The question is which of 11 crystals that contain scandium has a formation energy of -2.0236 eV/atom, within 0.0800 eV/atom. The formation energy is calculated with PBEsol in GPAW, one candidate at a time.

The candidates and their known mean atomic masses are as follows.

| candidate | structure | mean atomic mass (u) |
|---|---|---|
| ScAgTe2 | R3m | 102.0 |
| ScAlIn2O6 | P4/mmm | 39.8 |
| ScInCo6N2 | P4/mmm | 54.1 |
| LaScNb2O8 | Cm | 41.5 |
| Sc3Pb | I4/mmm | 85.5 |
| KSc2AgS4 | P2/m | 45.6 |
| ScAuO2 | P6_3/mmc | 68.5 |
| ScInAg2S4 | P222_1 | 63.0 |
| ScFeO3 | R3m | 29.8 |
| Sc2MnFeO6 | R-3 | 29.7 |
| Sc6CdB2Sb | P4/mmm | 52.6 |

Earlier results cover crystals that contain scandium. Within this group, the formation energy is mostly higher when the mean atomic mass is higher. This trend guides the next choice.

1. First, Sc6CdB2Sb is tried. Its formation energy is -0.4812 eV/atom.
2. Since the value is too high, Sc2MnFeO6 follows. Its mean atomic mass of 29.7 u is lower. The calculation gives -2.4436 eV/atom.
3. Linear estimate: mean atomic mass of about 34.6 u. Nearest remaining candidate: ScFeO3, at 29.8 u. Result: -2.0510 eV/atom.

The condition is fulfilled by this crystal. No further candidates are examined.